**Looking through crystals of space group P3m1 for a set value of effective hole mass**

Which of these 8 crystals of space group P3m1 reaches an effective hole mass of 0.57 mₑ, within 0.02 mₑ? We find out by running optB88-vdW in CP2K 2026.2 on one candidate after another. The geometries come from an earlier relaxation with PBEsol.

From earlier calculations we already know the minimum direct gap of each candidate:

| candidate | minimum direct gap (eV) |
|---|---|
| Mg3Cd5SeS7 | 1.2 |
| ZrSiC2 | 0.8 |
| ZrSi5C6 | 0.7 |
| LaLuO3 | 4.5 |
| Si4GeC5 | 3.1 |
| Mg2Cd4Te3Se3 | 0.5 |
| Al3AsP2 | 2.5 |
| HfSi5C6 | 1.2 |

Among crystals of space group P3m1, a larger minimum direct gap mostly goes with a larger effective hole mass, according to earlier results. That helps us pick the next candidate.

Our first calculation, for Al3AsP2, gives 0.32 mₑ. Since the result is below the target, we pick Si4GeC5, with a larger minimum direct gap of 3.1 eV. Result: 0.58 mₑ. So this is the crystal we wanted, and the search ends here.